## Target Young's modulus: a search through crystals that contain gallium

The question is which of 10 crystals that contain gallium has a Young's modulus of 90.2 GPa, within 5.0 GPa. The Young's modulus is calculated with PBE in the unnamed plane-wave code, one candidate at a time. Earlier calculations give the volume per atom for every candidate. The table lists them.

| candidate | structure | volume per atom (Å³) |
|---|---|---|
| Al3GaIn2N6 | P3m1 | 12.6 |
| GaInSe3 | P6_3/mmc | 25.9 |
| GaInAsN | I2_12_12_1 | 19.4 |
| Ga3As2P | P3m1 | 22.7 |
| MnAlGaFeF10 | Cm | 13.0 |
| GaN | P6_3/mmc | 11.7 |
| Ga2InB3P3N3 | P31m | 12.7 |
| AlGa2In2P5 | I-4m2 | 23.0 |
| Al2GaAsP2 | Imm2 | 21.7 |
| GaHO2 | Pmn2_1 | 8.2 |

Guide for the search: earlier results for crystals that contain gallium. In these, the Young's modulus is mostly lower where the volume per atom is larger. Run 1: GaInSe3. Result: 43.9 GPa. The value lies below the target. So the next candidate should have a smaller volume per atom. Ga3As2P is chosen, at 22.7 Å³. Its result is 108.3 GPa. A linear estimate from the last two results gives a volume per atom of about 23.6 Å³. The closest remaining candidate is AlGa2In2P5, with 23.0 Å³. Its result is 101.7 GPa. After three runs, the search is closed without a result. By the guiding rule and the values obtained, the wanted crystal should have a volume per atom between 23.0 Å³ and 25.9 Å³. No remaining candidate has a volume per atom in that range. The nearest value came from AlGa2In2P5, at 101.7 GPa.